We have 12 crystals that contain bromine, and we want to find one with a density of 2.636 g/cm³, within 0.300 g/cm³. The density is calculated with PBE in VASP 6.6.1, one candidate at a time. We already know the mean atomic mass of every candidate. It is shown in the table below.

```
candidate,structure,mean atomic mass (u)
BaCaBr4,P4/mmm,82.84
BeBr3,Cu3Au type,62.18
Si2Br3,P-3m1,59.18
Tl4Br,Im-3m,179.48
TlBr,rock salt,142.14
BaBr,WC type,108.62
MoBr6,C2/m,82.20
TiBr3,ReO3 type,71.89
Hf4Br,P4/mmm,158.77
PtBr,rock salt,137.49
Bi3Br2,P-6m2,157.35
ZnBr3,Cu3Au type,76.27
```

Earlier calculations on crystals that contain bromine show a trend that guides our choice: crystals of this kind with a higher mean atomic mass mostly have a higher density.

We begin the search with BaBr. The result is 4.638 g/cm³. To bring the value down, a crystal with a lower mean atomic mass is needed. ZnBr3, with a mean atomic mass of 76.27 u, gives 4.922 g/cm³. With ZnBr3, the value went the wrong way, even though the rule of thumb suggested otherwise. This shows that the mean atomic mass alone does not decide the result. The search goes on. Since the value exceeds the target, the next candidate should have a lower mean atomic mass. The calculation for BeBr3, whose mean atomic mass is 62.18 u, gives 4.275 g/cm³. Since the value exceeds the target, the next candidate should have a lower mean atomic mass. The calculation for Si2Br3, whose mean atomic mass is 59.18 u, gives 2.812 g/cm³. This lies close enough to 2.636 g/cm³, so the search ends with this crystal after four runs.